### Setting the volume per atom of NbCo3 (Cu3Au type) through the choice of biaxial strain in the (001) plane

For NbCo3 (Cu3Au type), the biaxial strain in the (001) plane giving a volume per atom of 11.82 Å³ within 0.02 Å³ is located with PBE calculations in VASP 6.6.1. The accessible settings are limited to -3, -2, -1 and 0 %.

A first run at 0 % gives 11.95 Å³.
The current value is too high, and stretching a crystal usually gives it more volume. Accordingly, −1 % is tried next and yields 11.83 Å³.
The target of 11.82 Å³ is thus met within tolerance, after two runs.